To find which of 12 crystals that contain tin reaches a band gap of 3.479 eV within 0.200 eV, calculations with HSE06@PBE in GPAW 26.7.0 are made candidate by candidate. The structures used here had been relaxed beforehand with PBEsol.

Already known for each candidate is the mean atomic mass, given in the following table.

```
candidate   structure  mean atomic mass (u)
CdSnS2           R-3m                    74
Cs4SnS4         P-43m                    87
SnSiO4         P2_1/c                    35
SnSiO4       P2_12_12                    35
Na2ZnSnO4      C222_1                    37
CsSnI2Br         Pmmm                   117
BaSrZrSnO6     P4/nmm                    53
MgZn2SnO4          Pm                    42
SrCaHfSnO6      F-43m                    52
Cs2GeSnI6        P4/m                   122
Zr2HfSnO8        Amm2                    51
Sn2SeS3          Imm2                    69
```

Among crystals that contain tin, a higher mean atomic mass has mostly gone with a smaller band gap in earlier results, and this guides the search.

First comes Sn2SeS3, with a band gap of 1.334 eV. Next, because the value is too low, comes SnSiO4 (P2_1/c), whose mean atomic mass of 35 u is lower. Its result is 3.986 eV. On a straight line through the two latest results, the target lies near a mean atomic mass of 42 u. Among the remaining candidates, MgZn2SnO4 (42 u) is closest and yields 1.912 eV. By a linear estimate from the last two results, the target corresponds to a mean atomic mass of about 37 u. The closest remaining candidate, Na2ZnSnO4 at 37 u, gives 3.411 eV. Since this is within the tolerance of the target value, this crystal is the one that was looked for, found after four runs.